# Target minimum direct gap of Mg2Cd2Te3Se (Cm): search over the strain along [001] under uniaxial stress

This search seeks the strain along [001] under uniaxial stress for which the minimum direct gap of Mg2Cd2Te3Se (Cm) equals 1.921 eV within 0.004 eV. All runs are LAK calculations in VASP. All crystal structures had previously been relaxed using r2SCAN. Only the settings -1.6, -0.8, 0, +0.8 and +1.6 % are available for calculation.

A first calculation at 0 % gives 1.952 eV. The value is too high. The direction is not yet known, so a further run is made at +0.8 %. It yields 1.924 eV. The deviation from 1.921 eV is within the tolerance. In total, the search took two runs.